Which of the bismuth-doped crystals has the wanted change in volume per atom

This search goes through 11 bismuth-doped crystals for a change in volume per atom of 7.61 %, within 0.30 %. SevenNet-l3i5 calculations in SevenNet 0.13.0 treat one candidate at a time.

Below is the distance to the site's neighbours for each candidate, as found in earlier calculations.

| candidate | crystal structure | defect | mean distance to neighbours (Å) |
|---|---|---|---|
| LaAlO3 | R-3c | Bi-doped, cell of 40 atoms | 2.26 |
| SrHfO3 | I4/mcm | Bi-doped, cell of 40 atoms | 2.23 |
| Sr4SnO6 | R-3c | Bi-doped, cell of 44 atoms | 2.26 |
| Sb | R-3m | Bi-doped, cell of 32 atoms | 3.24 |
| SiGe4Sn | P3m1 | Bi-doped, cell of 24 atoms | 2.85 |
| BeCdTeSe | P3m1 | Bi-doped, cell of 36 atoms | 2.53 |
| SiGe3O8 | P2 | Bi-doped, cell of 24 atoms | 2.18 |
| HfTi2NbN4 | P3m1 | Bi-doped, cell of 32 atoms | 2.41 |
| SnPbTeS | R3m | Bi-doped, cell of 28 atoms | 3.20 |
| Ti3NbO8 | Pmm2 | Bi-doped, cell of 24 atoms | 2.29 |
| KLuS2 | C2/m | Bi-doped, −1.5% biaxial strain in the (10-10) plane, cell of 36 atoms | 2.98 |

Earlier results for bismuth-doped crystals show that those with a larger distance to the site's neighbours mostly have a smaller change in volume per atom. This guides the choice of candidate.

Bi-doped SiGe4Sn comes first. Its change in volume per atom is 3.14 %. That is too low, so the next candidate has a smaller distance to the site's neighbours: Bi-doped SiGe3O8, at 2.18 Å. It gives 7.74 %. The result lies within the tolerance, so this is the crystal being sought.